Setting the mean nearest-neighbour distance of MgS (zinc blende) through the strain along [111] under uniaxial stress

For MgS (zinc blende), the aim is to find the strain along [111] under uniaxial stress at which the mean nearest-neighbour distance becomes 2.4348 Å, within 0.0005 Å. This was done with SevenNet-0+D3(BJ), using SevenNet. I should say that runs are possible at -0.75, 0, +0.75 and +1.5 % and at nothing in between.

The first run, at +1.5 %, gave 2.4389 Å.

Up to now the value is too high. It is known that stretching a crystal usually moves its atoms apart. Following that, the search moves on to +0.75 %, where the result is 2.4369 Å.

The linear estimate from the two latest runs is about -0.04 %. At 0 %, the nearest setting available, the result was 2.4351 Å.

This result is close enough to 2.4348 Å, so no further runs are needed. The search took three runs in total.